There are 13 crystals of space group P-6m2 that contain sulfur to choose from. We look for one with a formation energy of -0.9547 eV/atom, within 0.0400 eV/atom. The formation energy is calculated with r2SCAN+D3(BJ) in VASP, one candidate at a time. We start from known values. The table shows the volume per atom of each candidate, taken from earlier calculations.

| candidate | volume per atom (Å³) |
|---|---|
| TaMoTe2S2 | 22.09 |
| Ta3ReS8 | 19.09 |
| TiMoS4 | 18.43 |
| NbWSe2S2 | 19.89 |
| Ga2SeS | 22.98 |
| W3MoS8 | 17.94 |
| Sn2Se3S | 24.52 |
| HfMoS4 | 19.81 |
| Ti2WS6 | 19.13 |
| HfWS4 | 19.81 |
| NaGaS2 | 24.30 |
| TiWSe2S2 | 19.76 |
| WTeS | 21.37 |

We know something about crystals of space group P-6m2 that contain sulfur from earlier results. Their volume per atom and formation energy mostly rise together. So a candidate with a larger volume per atom likely has a higher formation energy.

1. Ga2SeS is calculated first. Its formation energy is -0.7398 eV/atom.
2. We are above the target. Next is WTeS, with a smaller volume per atom of 21.37 Å³. Its result is -0.4451 eV/atom.
3. The value for WTeS is further from the target than before. The volume per atom alone does not decide the outcome. We keep searching. We are above the target. Next is TiMoS4, with a smaller volume per atom of 18.43 Å³. Its result is -1.2158 eV/atom.
4. A linear estimate from the last two results points to a volume per atom near 19.43 Å³. The closest remaining candidate is Ti2WS6 (19.13 Å³). The result is -1.2433 eV/atom.
5. Against the rule of thumb, Ti2WS6 moved the result away from the target. So the volume per atom does not explain everything. The search continues. We are below the target. Next is NbWSe2S2, with a larger volume per atom of 19.89 Å³. Its result is -0.9471 eV/atom.

This crystal meets the tolerance. The search ends after five runs.